### Finding the pressure that gives YZrS2 (R-3m) the change in volume per atom we want

Suppose we want the change in volume per atom of YZrS2 (R-3m) to be -8.586 %, give or take 0.300 %. What pressure is needed? Calculations with PBE, using VASP, will tell us. We are limited to a fixed set of settings here, namely 3, 6, 9 and 12 GPa, so no other values can be chosen.

We begin at 6 GPa, which gives -4.726 %. That is too high, and a single run cannot tell us which way to go, so we make a second run at 12 GPa. It gives -8.481 %. That falls within the tolerance, and the search is complete.